Search over the biaxial strain in the (001) plane for Ag6AuPd (P4/mmm), target mean nearest-neighbour distance 2.804 Å, tolerance 0.002 Å. Method vdW-DF-cx, program SIESTA. Only the following settings are open for runs: -2.4, -1.6, -0.8 and 0 %.

Initial setting 0 %. Result: 2.850 Å.

The value is too high. Stretching a crystal usually moves its atoms apart, so the search moves to −0.8 %, which gives 2.849 Å.

Same direction, further: run at −1.6 %, giving 2.827 Å.

A straight line through the last two runs reaches the target at about −2.44 %. Nearest available setting −2.4 %: 2.804 Å.

The target was 2.804 Å, and this result is within tolerance. Done.